### Screening of crystals that contain sulfur by maximum zone-centre phonon frequency without LO shift

From a set of 10 crystals that contain sulfur, a crystal with a maximum zone-centre phonon frequency without LO shift of 287.97 cm⁻¹, allowing a deviation of 5.00 cm⁻¹, is to be found. Each candidate is calculated individually in UPET at the PET-OMat-S level.

For all candidates, the mean atomic mass is available in advance, as listed below.

```
candidate,structure,mean atomic mass (u)
Sn4PbTe2S3,R3m,103.34
NaVS2,R-3m,34.51
CuAg2HgAs2S6,P1,68.51
CrAgSeS,R3m,67.72
SnPb3Te2S2,P4/mmm,132.45
Cu6TeS5,P3m1,55.76
Zr2InS3,P-3m1,65.57
Ga2S3,R-3c,47.13
Mg2SnS3,P-3m1,43.92
CdSnS2,Pmmm,73.81
```

Candidates are selected using a trend found in earlier results for crystals that contain sulfur: those with a higher mean atomic mass mostly have a lower maximum zone-centre phonon frequency without LO shift. The first candidate is Mg2SnS3, for which a maximum zone-centre phonon frequency without LO shift of 338.24 cm⁻¹ is obtained. This result is above the target, so a crystal with a higher mean atomic mass is taken next: CrAgSeS, whose mean atomic mass is 67.72 u. It gives 285.26 cm⁻¹. This crystal is therefore accepted as the one looked for, and the search is concluded.